The aim is to find the pressure at which HfCo2Si2 (I4/mmm) has a volume per atom of 12.10 Å³, to within 0.04 Å³. Each run uses PBEsol in VASP. The accessible settings are limited to 0, 4, 8, 12 and 16 GPa.

Run one is made at 0 GPa and gives 12.96 Å³.

So far the result is too high. It is known that pressure lowers the volume per atom. The search therefore moves to 4 GPa, which gives 12.72 Å³.

A linear estimate from the last two results puts the target near 14.3 GPa. The closest setting available, 16 GPa, gives 12.12 Å³.

This is within the tolerance, and the search ends.